For AlGa3In2As6 (Cm), the share of As replaced by Sb is varied until the mean nearest-neighbour distance is 2.5301 Å within 0.0090 Å. Each run is an r2SCAN calculation in VASP. Calculations are available at 0, 33.3, 50, 83.3 and 100 % and at no other settings.

Run one is at 50 % and gives 2.5479 Å. Too high. With one point the direction is unknown, so the next run is at 0 %, giving 2.4807 Å. A linear estimate from the last two runs points to about 37 %. The closest available setting, 33.3 %, gives 2.5256 Å. Close enough to 2.5301 Å, and the search stops here.